Question: which pressure brings the band gap of LaAsO4 (I4_1/amd) to 4.262 eV, within 0.020 eV? We use LDA calculations in the unnamed code to find out. You can run the calculation at 0, 4, 8, 12 and 16 GPa, but at no other setting.

At 8 GPa, the first run gives 4.365 eV. Too high. With only one run, the direction is unknown. So we try 12 GPa next and get 4.467 eV. A straight line through the last two points crosses the target near 4.0 GPa. The closest setting we can run is 4 GPa. It gives 4.253 eV. That meets the target of 4.262 eV. No more runs are needed.